Using PBE in the unnamed code, we calculate the density of 12 crystals that contain nitrogen one by one until one reaches 12.1 g/cm³ within 0.4 g/cm³. Each candidate comes with a known mean atomic mass, listed below.

| candidate | structure | mean atomic mass (u) |
|---|---|---|
| Y4S3N2 | C2/m | 53 |
| Mg4TiN | F-43m | 27 |
| ZnSnN | P4/mmm | 66 |
| Hf5AlN6 | P4/mmm | 84 |
| Lu2ScN3 | P-6m2 | 73 |
| MnFe2N2 | P-3m1 | 39 |
| BN | rock salt | 12 |
| ZrTi3N4 | Pm-3m | 36 |
| ZnGeN3 | I4/mcm | 36 |
| Ca5Ge2N6 | C2/c | 33 |
| Hf4N | Cmce | 146 |
| Ta3N | P4/mmm | 139 |

Earlier results for crystals that contain nitrogen show that those with a higher mean atomic mass mostly have a higher density. This guides the choice of candidates.

Our first calculation, on ZnGeN3, returns 6.0 g/cm³. The value falls short, so we move to Hf5AlN6, with a higher mean atomic mass of 84 u. It returns 12.2 g/cm³. The search therefore ends with this crystal after two runs.